The search looks among 9 crystals of space group P-3m1 for one with a shear modulus of 33 GPa, within 1 GPa. Each candidate is calculated in turn with r2SCAN in VASP.

Earlier calculations give the volume per atom of each candidate. The table below lists them.

| candidate | volume per atom (Å³) |
|---|---|
| CdPb2Te3 | 32.53 |
| SrMg2P2 | 23.17 |
| SnPb2S3 | 25.97 |
| Mg3Bi2 | 27.76 |
| CaMg2Sb2 | 28.53 |
| Mg3Sb2 | 26.18 |
| Pb2SeS | 28.04 |
| KTlBr2 | 36.75 |
| SrSi2Ge2 | 22.92 |

Earlier results for crystals of space group P-3m1 suggest a rule. A larger volume per atom mostly comes with a lower shear modulus. Candidates were chosen with this in mind.

The first calculation, for SrMg2P2, gives 45 GPa.

This exceeds the target. Mg3Bi2 is chosen next, since its volume per atom of 27.76 Å³ is larger. The result is 17 GPa.

A linear estimate from the last two results gives a volume per atom of about 25.14 Å³. The closest remaining crystal is SnPb2S3, at 25.97 Å³. Its result is 33 GPa.

This crystal is therefore the one sought.